Among 11 films that contain aluminium, we seek a crystal whose electron affinity equals 3.62 eV to within 0.09 eV. Candidates are calculated one after the other with r2SCAN+rVV10, using VASP. Structural relaxation preceded the calculations and was carried out with r2SCAN. The band gap of each candidate is known from earlier calculations and is listed in the following table.

```json
[
  {"candidate": "ScAl2GaO6(10-10)", "crystal structure": "P-3m1", "film": "10.9 Å", "band gap (eV)": 2.96},
  {"candidate": "GaAlAs2(11-20)", "crystal structure": "R3m", "film": "4.0 Å", "band gap (eV)": 2.06},
  {"candidate": "InAlSb2(11-20)", "crystal structure": "R3m", "film": "11.2 Å", "band gap (eV)": 0.83},
  {"candidate": "Al3BiSbAs(11-20)", "crystal structure": "P3m1", "film": "8.6 Å", "band gap (eV)": 0.96},
  {"candidate": "Sc2AlN3(001)", "crystal structure": "I4/mmm", "film": "19.6 Å", "band gap (eV)": 0.51},
  {"candidate": "AlBSb2(11-20)", "crystal structure": "R3m", "film": "8.0 Å", "band gap (eV)": 0.58},
  {"candidate": "AlN(110)", "crystal structure": "zinc blende", "film": "4.6 Å", "band gap (eV)": 2.03},
  {"candidate": "Al3SbAs2(11-20)", "crystal structure": "P3m1", "film": "6.2 Å", "band gap (eV)": 0.40},
  {"candidate": "Al2O3(100)", "crystal structure": "C2/m", "film": "22.9 Å", "band gap (eV)": 5.16},
  {"candidate": "AlGa2As3(11-20)", "crystal structure": "P3m1", "film": "10.0 Å", "band gap (eV)": 1.06},
  {"candidate": "AlBN2(11-20)", "crystal structure": "P3m1", "film": "10.0 Å", "band gap (eV)": 3.04}
]
```

Within films that contain aluminium, those with a larger band gap have in earlier results mostly shown a smaller electron affinity. The next candidate is chosen with this in mind. The first calculation, for Al3SbAs2(11-20), yields an electron affinity of 4.97 eV. Since the value is too high, the search moves to a larger band gap and takes GaAlAs2(11-20) (2.06 eV), which yields 3.65 eV. This is the crystal that was looked for, and the search stops here.